# Selecting from films with (11-20) faces by ionisation energy

Target ionisation energy 5.616 eV, tolerance 0.080 eV, among 12 films with (11-20) faces. Calculations one candidate at a time, PBE in the unnamed plane-wave code.

Known band gap per candidate, taken from previous calculations:

```
candidate           crystal structure                    film  band gap (eV)
GePb4C3(11-20)                   P3m1                   3.9 Å           0.66
BaSr2MgO4(11-20)                    –  8 Å, Mg at the surface           1.65
MgZn2O3(11-20)                   P3m1                   4.9 Å           1.92
MgHgTeSe(11-20)                   R3m                   9.0 Å           1.41
Cd5SeS4(11-20)                    R3m                   6.3 Å           1.68
AlGaIn2N4(11-20)                 P3m1                   8.4 Å           0.79
SnPb4Te2Se3(11-20)                R3m                   6.7 Å           0.60
AlBiO3(11-20)                     R3c                  10.8 Å           2.41
BN(11-20)                    wurtzite                  10.2 Å           4.03
AlInSbAs(11-20)                  P3m1                   8.6 Å           1.09
ScInN2(11-20)                    P3m1                   7.1 Å           1.32
YScInN3(11-20)                   P3m1                   6.7 Å           0.90
```

Earlier results for films with (11-20) faces show that a larger band gap mostly goes with a higher ionisation energy. This guides the choice of the next candidate.

1. Starting with MgHgTeSe(11-20), the ionisation energy comes out as 5.503 eV.
2. Since the value is below the target, BaSr2MgO4(11-20) follows, with its larger band gap of 1.65 eV. It gives 3.786 eV.
3. Contrary to the expected trend, BaSr2MgO4(11-20) ends up further from the target. The band gap does not account for everything. Being below the target, this result points to a crystal with a larger band gap. AlBiO3(11-20), whose band gap is 2.41 eV, gives 5.724 eV.
4. Since the value is above the target, MgZn2O3(11-20) follows, with its smaller band gap of 1.92 eV. It gives 5.655 eV.

The target was 5.616 eV, and this crystal meets it. Search stopped after four runs.